## Finding a wanted elastic constant C44 among crystals that contain vanadium

Question: which of 10 crystals that contain vanadium has an elastic constant C44 of 117.98 GPa, within 4.00 GPa? The elastic constant C44 is calculated with PET-MAD-S 1.6 in UPET, one candidate at a time.

The table lists the volume per atom of each candidate, as known from earlier calculations.

```
candidate          volume per atom (Å³)
V2GaP (P6_3/mmc)                   14.6
Ti2VC3 (I4/mmm)                     9.8
V4N5 (I4/m)                         9.0
V3WC4 (P-3m1)                       9.5
Li2VAgO4 (P-6m2)                   12.2
Sr2VGaO6 (P4/mmm)                  11.5
NbVC (I-4m2)                       12.8
VMoC (I-4m2)                       11.9
HfNbVN3 (I4mm)                     10.6
Nb2VCN2 (I4/mmm)                   10.5
```

Earlier results for crystals that contain vanadium show that a larger volume per atom mostly goes with a lower elastic constant C44, which guides the choice.

The search starts with V3WC4, which gives 206.33 GPa. To come down, the next choice is VMoC, whose volume per atom of 11.9 Å³ is larger. It gives 88.61 GPa. The linear estimate from the last two results is a volume per atom of about 11.3 Å³. The closest remaining candidate is Sr2VGaO6, at 11.5 Å³: 115.96 GPa. Sr2VGaO6 meets the target with 115.96 GPa, after three runs.